## Finding the pressure that gives CdSnPbSe3 (I4mm) a chosen lattice parameter a

The question now is at which pressure the lattice parameter a of CdSnPbSe3 (I4mm) reaches 4.179 Å, to within 0.010 Å. I answer it with PBEsol calculations in VASP. Keep in mind that the only settings I am able to compute are 0, 2, 4 and 8 GPa.

The first run, at 0 GPa, gives 4.209 Å. The value so far is too high. Since pressure usually shortens the lattice parameters, I move to 2 GPa, which gives 4.160 Å. The search stops here without success. The results for 0 GPa and 2 GPa enclose 4.179 Å, but both fall outside the tolerance. Of the two, 2 GPa comes closest with 4.160 Å. A linear estimate between them gives about 1.2 GPa.